For Ti2MnFeO6 (R3), we search for the pressure that brings the lattice parameter c to 13.63 Å, within 0.01 Å. Each run uses r2SCAN in the unnamed plane-wave code. The available runs use 0, 1.5, 3 and 4.5 GPa, and nothing lies in between.

We start at 0 GPa and obtain 13.77 Å. The current result is too high. Since pressure usually shortens the lattice parameters, the next run moves to 1.5 GPa, which gives 13.71 Å. Drawing a straight line through the last two results, we expect the target at about 3.5 GPa. The closest setting we can use is 3 GPa, which yields 13.67 Å. A straight line through the last two runs reaches the target at about 4.5 GPa. The nearest available setting is 4.5 GPa, and it gives 13.63 Å. That is close enough to the target of 13.63 Å, and the search ends here.